**Finding the biaxial strain in the (001) plane that gives HfTiO4 (C2/m) a chosen in-plane stress**

The question here is at which biaxial strain in the (001) plane the in-plane stress of HfTiO4 (C2/m) comes within 0.4 GPa of 4.3 GPa. I answered it with PET-OMAD-S calculations in UPET 0.3.1. Calculations are possible at -1.6, -0.8, +0.8 and +1.6 % only, and at no other setting.

I started at -0.8 %, which gives -2.3 GPa. The current value is too low. From physics, more stretching needs more tensile stress. The next setting is therefore +0.8 %, and there the value is 2.3 GPa. Taking the last two runs and joining them by a straight line gives about +1.50 % for the target. Running +1.6 %, the closest available, gives 4.5 GPa. I accepted this value, since it lies within the tolerance, and made no further runs.